# Finding the biaxial strain in the (111) plane at which Li4TiNb3 (Im-3m) reaches a target mean nearest-neighbour distance

Calculations with LDA in GPAW 26.7.0 were used to determine the biaxial strain in the (111) plane at which Li4TiNb3 (Im-3m) attains a mean nearest-neighbour distance of 2.65 Å, within 0.01 Å. Within this study, runs can be made at -3, -2, -1 and 0 % and at no other setting.

The first run, at −1 %, gives 2.63 Å.

At this stage the result was too low. It is known that stretching a crystal usually moves its atoms apart, so 0 % was chosen next, giving 2.65 Å. This lies within the tolerance, and the search for 2.65 Å ended after two runs.